At which pressure does the minimum direct gap of ScAlGaInO6 (Cm) reach 2.598 eV, within 0.020 eV? We answer this with calculations using PBE in GPAW 26.7.0. For this question, the set of allowed settings is fixed: 0, 2.5, 5 and 7.5 GPa.

Run 1 is at 5 GPa and gives 2.854 eV.

The value is above the target. With only one run we cannot tell which way to move, so we try 0 GPa. The result is 2.591 eV.

The result meets the target of 2.598 eV within the tolerance. The search stops here.